Calculations in UPET with PET-OMat-S+D3(BJ) are used here. They should find the share of Sb replaced by As at which Al5Ga3Sb8 (Cm) reaches a mean nearest-neighbour distance of 2.6073 Å, within 0.0100 Å. Each run must use one of the listed settings. These are 0, 12.5, 62.5, 75 and 100 %.

The search begins at 75 %, with a result of 2.4803 Å.

The result is too low. One run says nothing about direction. So 12.5 % is tried. The result is 2.6026 Å.

The result matches 2.6073 Å within the tolerance. We stop here.